## Adjustment of pressure to set the volume per atom of SnPbSe2 (R-3m)

The volume per atom of SnPbSe2 (R-3m) was to be brought to 25.22 Å³, within 0.20 Å³, by choice of the pressure. The runs used PET-OMat-S in UPET 0.3.1. No runs were possible between or beyond the listed settings, which were 0, 2, 4 and 8 GPa.

The search began at 0 GPa, which gave 28.90 Å³. With the value so far too high, the search moved to the side indicated by the physics, because pressure lowers the volume per atom. The run at 2 GPa gave 27.76 Å³. A linear estimate from the last two runs put the target at about 6.5 GPa. The run was made at 8 GPa, the nearest available, and gave 25.35 Å³. The result fell within the tolerance, and no further runs were needed.